### Finding the strain along [001] under uniaxial stress that gives SnGeSiC (Pmn2_1) a chosen transverse strain

At which strain along [001] under uniaxial stress does the transverse strain of SnGeSiC (Pmn2_1) come to -0.77 %, within 0.07 %? Calculations with MACE-MPA-0 in MACE 0.3.16 answer this. Runs are available only at the following settings: -2, -1, +1 and +2 %.

A first run at -2 % yields 0.74 %. At this point the value is too high. We know that a crystal that is stretched in one direction usually shrinks across it. Following that, the next choice is -1 %, and the result is 0.36 %. From a straight line through the two latest results, the target should be reached at roughly +2.0 %. At +2 %, the nearest setting available, the result is -0.75 %. This is close enough to -0.77 %, so no further runs are needed.